The task is to find the biaxial strain in the (110) plane that brings the in-plane stress of InP (zinc blende) to -2.37 GPa, within 0.20 GPa, with Vashishta calculations in LAMMPS. Calculations are available only at -2, -1, +1 and +2 %.

The first run, at +1 %, gives 1.23 GPa. Since more stretching needs more tensile stress and the present value is too high, -1 % is the natural next setting. It yields -1.24 GPa. Drawn through the last two runs, a straight line meets the target at about -1.9 %. The next run is at -2 %, the nearest setting, and gives -2.45 GPa. This is close enough to the target, and three runs suffice.